The task is to find, among 11 crystals that contain magnesium, a crystal with a band gap of 2.052 eV within 0.200 eV. We calculate one candidate after another with PW91, using GPAW. We first relax all structures with PBEsol and then carry out the calculations on them. We already know the mean atomic mass of all candidates, as the following table shows.

```json
[
  {"candidate": "NaMgF3 (cubic perovskite)", "mean atomic mass (u)": 20.86},
  {"candidate": "MgScPtSi (P6_3mc)", "mean atomic mass (u)": 73.11},
  {"candidate": "MgFeGe (P-62m)", "mean atomic mass (u)": 50.93},
  {"candidate": "Y2MgSb2 (P4/mbm)", "mean atomic mass (u)": 89.13},
  {"candidate": "Lu2MgS4 (I-42d)", "mean atomic mass (u)": 71.78},
  {"candidate": "MgSiAs2 (R-3m)", "mean atomic mass (u)": 50.56},
  {"candidate": "MgPbS2 (P4/mmm)", "mean atomic mass (u)": 73.91},
  {"candidate": "MgTe (wurtzite)", "mean atomic mass (u)": 75.95},
  {"candidate": "Mg3Zn5SeS7 (P3m1)", "mean atomic mass (u)": 43.95},
  {"candidate": "MgSn3O4 (Pm)", "mean atomic mass (u)": 55.55},
  {"candidate": "RbLiMgF4 (P4/mmm)", "mean atomic mass (u)": 27.53}
]
```

Among crystals that contain magnesium, a higher mean atomic mass mostly goes with a smaller band gap, according to earlier results. This guides which candidate I pick next.

We begin the search with MgSiAs2. Its band gap comes out as 0.000 eV.

To raise the result, we look for a crystal with a lower mean atomic mass. RbLiMgF4, at 27.53 u, gives 5.544 eV.

From a linear estimate based on the last two results, we expect the target near a mean atomic mass of 42.04 u. The nearest remaining candidate is Mg3Zn5SeS7, at 43.95 u, which yields 1.775 eV.

The search toward the target of 2.052 eV ends without a match. Based on the results and the rule I follow, the mean atomic mass should lie between 27.53 u and 43.95 u, but none of the candidates I have not yet tried falls there. The closest value belongs to Mg3Zn5SeS7: 1.775 eV.